Aim: among 8 crystals that contain rubidium, find one with a Young's modulus of 57.36 GPa, within 0.50 GPa. Candidates are calculated one by one with AM05 in SIESTA. Formation energy of each candidate, from earlier calculations:

| candidate | structure | formation energy (eV/atom) |
|---|---|---|
| Rb3NaF4 | Pm-3m | -2.789 |
| Rb3K3Ag2O2 | P-4m2 | -0.559 |
| Rb2ScInSe4 | I-42m | -1.273 |
| RbMg4As2P | P4/mmm | -0.628 |
| RbIO4 | F-43m | -0.401 |
| RbNa3F4 | Pm-3m | -2.738 |
| CsRbCd2Br6 | Fm-3m | -1.354 |
| RbAu3PBr | P3m1 | -0.226 |

Guide for the search: in crystals that contain rubidium, earlier results pair a higher formation energy mostly with a lower Young's modulus.

First run on Rb3K3Ag2O2: 27.55 GPa. A lower formation energy should raise the result. Candidate RbNa3F4 (-2.738 eV/atom) gives 57.48 GPa. This crystal meets the target within tolerance, found after two runs. End of search.